The question is which of 9 crystals that contain aluminium has a minimum direct gap of 5.64 eV, within 0.20 eV. We calculate the minimum direct gap one candidate at a time with PBEsol0 in VASP. Before these calculations, the structures were relaxed with a different method, PBEsol.

We already have the mean atomic mass for all candidates, as shown in the table.

\begin{tabular}{lr}
\hline
candidate & mean atomic mass (u) \\
\hline
Al2GaAs3 (P3m1) & 58.08 \\
Al3AsPN (P3m1) & 33.47 \\
AlGaO3 (R32) & 28.94 \\
YSc2AlN4 (P4/mmm) & 32.73 \\
ScAlGa2O6 (R3) & 30.74 \\
ScAlIn2O6 (R3) & 39.76 \\
AlAs (zinc blende) & 50.95 \\
AlP (zinc blende) & 28.98 \\
Al3SbAsP (Imm2) & 51.43 \\
\hline
\end{tabular}

For crystals that contain aluminium, earlier results point to a trend: as the mean atomic mass goes up, the minimum direct gap mostly goes down. So a higher mean atomic mass suggests a smaller minimum direct gap, and we pick accordingly. The first candidate is Al3AsPN, and its minimum direct gap comes out at 0.42 eV. That is too low, so we move to a crystal with a lower mean atomic mass: AlGaO3, at 28.94 u. It gives 6.73 eV. The straight line through the two most recent results hits the target at about 29.72 u in mean atomic mass. Nearest remaining is AlP, at 28.98 u, giving 4.78 eV. Closing note on this search. The results so far, read together with the guiding rule, put the mean atomic mass of the wanted crystal between 28.94 u and 28.98 u. Among the candidates not yet tried, none has a mean atomic mass in that range. Nearest so far: 4.78 eV, for AlP.